Screening the effective electron mass of crystals that contain tantalum

Which of 9 crystals that contain tantalum reaches an effective electron mass of 0.287 mₑ, to within 0.060 mₑ? Candidates are calculated in turn with r2SCAN in VASP.

The following table collects the band gap of each candidate from earlier calculations.

```
candidate,structure,band gap (eV)
K3TaNb2B2O12,Amm2,2.682
TaNbBi2O8,P2/c,3.270
TaIrGe,half-Heusler,1.186
K3TaO8,I-42m,3.802
NaTaO3,R-3,5.173
YTaPb2O6,Pmm2,2.478
TaBi2AsO8,P2/c,3.847
Y3Ta2Al3O14,C2,3.952
ScTaGe2O6,Amm2,3.331
```

The choice is guided by earlier results for crystals that contain tantalum: in these, a larger band gap mostly comes with a larger effective electron mass.

For K3TaNb2B2O12, the first candidate, the result is 0.635 mₑ. The next candidate, YTaPb2O6, has a smaller band gap of 2.478 eV, chosen because the last result was too high. Its result is 0.401 mₑ. Since the result exceeds the target, the next choice is TaIrGe, whose band gap of 1.186 eV is smaller. It yields 0.285 mₑ. This crystal meets the target of 0.287 mₑ, so the search ends after three runs.